# Matching a target electron affinity within a set of films that contain zinc

Goal: an electron affinity of 3.01 eV, within 0.10 eV. Candidates: 15 films that contain zinc. Method: PBEsol in VASP 6.6.1, one candidate per run. Each candidate's band gap has been calculated before. The values are listed below.

```json
[
  {"candidate": "Zn2CdO3(010)", "crystal structure": "Imm2", "film": "10.0 Å", "band gap (eV)": 0.787},
  {"candidate": "Zn2CdHgS4(010)", "crystal structure": "Cm", "film": "9.9 Å", "band gap (eV)": 1.593},
  {"candidate": "ZnCd4Te5(11-20)", "crystal structure": "R3m", "film": "4.5 Å", "band gap (eV)": 2.041},
  {"candidate": "ZnCdF4(100)", "crystal structure": "Cmmm", "film": "13.9 Å", "band gap (eV)": 2.472},
  {"candidate": "Zn5Te3S2(11-20)", "crystal structure": "R3m", "film": "4.1 Å", "band gap (eV)": 2.608},
  {"candidate": "Zn5S3O2(110)", "crystal structure": "–", "film": "10 Å, O at the surface", "band gap (eV)": 1.213},
  {"candidate": "Zn3HgS4(010)", "crystal structure": "Cm", "film": "5.8 Å", "band gap (eV)": 2.140},
  {"candidate": "Zn7Al7P5S7N2(11-20)", "crystal structure": "–", "film": "13 Å, N at the surface", "band gap (eV)": 1.686},
  {"candidate": "ZnHg3Te2Se2(010)", "crystal structure": "Cm", "film": "8.7 Å", "band gap (eV)": 0.757},
  {"candidate": "Zn5SeS4(010)", "crystal structure": "Cm", "film": "5.7 Å", "band gap (eV)": 2.213},
  {"candidate": "ZnSb2O6(001)", "crystal structure": "P4_2/mnm", "film": "9.3 Å", "band gap (eV)": 0.832},
  {"candidate": "ZnSiSbAs(11-20)", "crystal structure": "R3m", "film": "4.1 Å", "band gap (eV)": 0.907},
  {"candidate": "Mg3ZnSn2O6(100)", "crystal structure": "–", "film": "13 Å, Sn at the surface", "band gap (eV)": 1.712},
  {"candidate": "Zn4CdSeS4(11-20)", "crystal structure": "R3m", "film": "7.8 Å", "band gap (eV)": 2.094},
  {"candidate": "MgZn3Se2S2(11-20)", "crystal structure": "P3m1", "film": "5.9 Å", "band gap (eV)": 2.542}
]
```

In films that contain zinc, band gap and electron affinity mostly move in opposite directions: a larger band gap goes with a smaller electron affinity. Earlier results show this, and we use it here.

1. For ZnCd4Te5(11-20), the first candidate, the electron affinity is 3.35 eV.
2. This is too high. So the next crystal should have a larger band gap. We take Zn3HgS4(010), with band gap 2.140 eV. It gives 3.92 eV.
3. This is further from the target, not closer. So band gap does not explain everything. The search continues after Zn3HgS4(010). Since the result is too high, we choose a crystal with a larger band gap. This is Zn5Te3S2(11-20), at 2.608 eV. Its result is 3.04 eV.

So the search ends with this crystal, close enough to 3.01 eV.